### Screening crystals of space group R3m by maximum zone-centre phonon frequency without LO shift

Of 10 crystals of space group R3m, we looked for one with a maximum zone-centre phonon frequency without LO shift of 305.11 cm⁻¹ to within 20.00 cm⁻¹, calculating the maximum zone-centre phonon frequency without LO shift with PBEsol in the unnamed plane-wave code for one candidate at a time.

From earlier calculations, the candidates had the following values of volume per atom:

| candidate | volume per atom (Å³) |
|---|---|
| Hf2PC | 18.914 |
| ZnHgSeS | 23.769 |
| In5As3N2 | 22.634 |
| Hg2TeS | 29.794 |
| In5AsP3N | 23.836 |
| Al4GaAs5 | 22.810 |
| Al4GaP5 | 20.398 |
| Al4GaN5 | 10.664 |
| V2GeC | 11.487 |
| TaVMoC2 | 11.237 |

Earlier results for crystals of space group R3m showed that those with a larger volume per atom mostly had a lower maximum zone-centre phonon frequency without LO shift, and this guided the choice. For the first candidate, Al4GaP5, the maximum zone-centre phonon frequency without LO shift came out as 470.18 cm⁻¹. This was too high, so the next candidate had a larger volume per atom: ZnHgSeS, at 23.769 Å³. It gave 294.46 cm⁻¹. This was the crystal the search had been looking for, found after two runs.